At which share of Br replaced by I does the lattice parameter a of K2PtBr4 (P4/mmm) reach 7.3009 Å, within 0.0300 Å? Calculations with PBEsol in VASP answer this. Runs are possible only at 0, 25, 50, 75 and 100 %.

At 75 %, the first run gives 7.7411 Å. The value is above the target. The direction is not yet known. A second run at 25 % gives 7.4480 Å.

The direction was right, but the step was too short. So we go on to 0 %. The result is 7.3130 Å. This meets the target 7.3009 Å. No further runs are needed.

Here are all the runs, in the order in which they were made.

| share replaced (%) | a (Å) |
|---|---|
| 75 | 7.7411 |
| 25 | 7.4480 |
| 0 | 7.3130 |